## Locating the share of O replaced by S at which Zr2HfTiO8 (C222) reaches the wanted mean nearest-neighbour distance

This search fixes the share of O replaced by S for which Zr2HfTiO8 (C222) reaches a mean nearest-neighbour distance of 2.096 Å, give or take 0.020 Å. Calculations: PBEsol, VASP 6.6.1. We can run the calculations only at 0, 12.5, 50, 75 and 100 %.

The run at 12.5 % gives 2.033 Å. Too low so far, and the direction is unclear from a single run. We add a run at 75 %: 2.201 Å. A straight line through the last two runs reaches the target at about 36 %. The nearest available setting is 50 %, and it gives 2.094 Å. The result falls within the tolerance, and the search ends.